At which share of Nb replaced by Ta does the Debye temperature of NbP (I4_1md) reach 429 K, within 4 K? Runs with PET-OMAD-S in UPET 0.3.1 answer this. Runs are restricted to 0, 25, 50, 75 and 100 %, and the search is confined to these settings.

At 25 %, the first calculation gives 469 K. Since the result is too high and a single run says nothing about direction, 75 % is tried next. The result is 427 K. Since the result is within the tolerance, the search ends.